# Selecting one of the crystals of space group Immm by effective hole mass

This section searches 14 crystals of space group Immm for one with an effective hole mass of 1.52 mₑ within 0.08 mₑ. Each candidate's effective hole mass is calculated in turn with PBE, using GPAW. Earlier calculations give the following values of minimum direct gap for the candidates.

```json
[
  {"candidate": "HfTi3O8", "minimum direct gap (eV)": 2.05},
  {"candidate": "Zr3HfO8", "minimum direct gap (eV)": 3.63},
  {"candidate": "Zr3GeO8", "minimum direct gap (eV)": 2.07},
  {"candidate": "Si3SnO8", "minimum direct gap (eV)": 3.25},
  {"candidate": "SiSn3O8", "minimum direct gap (eV)": 1.28},
  {"candidate": "Pb3TeSe2", "minimum direct gap (eV)": 0.40},
  {"candidate": "Sc3In2N5", "minimum direct gap (eV)": 1.16},
  {"candidate": "SiGe3O8", "minimum direct gap (eV)": 1.82},
  {"candidate": "InPS3", "minimum direct gap (eV)": 1.67},
  {"candidate": "SiGeSn2O8", "minimum direct gap (eV)": 1.21},
  {"candidate": "Y2TaNbO8", "minimum direct gap (eV)": 2.39},
  {"candidate": "YIn2N3", "minimum direct gap (eV)": 0.52},
  {"candidate": "Ge3SnO8", "minimum direct gap (eV)": 0.85},
  {"candidate": "TiGe3O8", "minimum direct gap (eV)": 1.61}
]
```

The choice is guided by earlier results for crystals of space group Immm, in which a larger minimum direct gap usually accompanies a larger effective hole mass. A first calculation, for SiGeSn2O8, returns 1.42 mₑ. Since the result is below the target, SiSn3O8 is chosen next for its larger minimum direct gap of 1.28 eV. Its result is 1.45 mₑ. This is the crystal that was sought, and the search ends here.